**Finding the biaxial strain in the (001) plane that gives ScAlO3 (C2/m) a chosen volume per atom**

Using rigid-ion Morse in LAMMPS, we search for the biaxial strain in the (001) plane at which the volume per atom of ScAlO3 (C2/m) comes to 11.01 Å³, allowing a deviation of 0.02 Å³. The calculations cover only the settings -1.6, -0.8, 0, +0.8 and +1.6 %.

The search opens with a run at 0 %. It yields 10.90 Å³.

The value so far is too low. Since stretching a crystal usually gives it more volume, the next run moves to +0.8 %, which gives 11.01 Å³. The value falls within the tolerance, which concludes the search.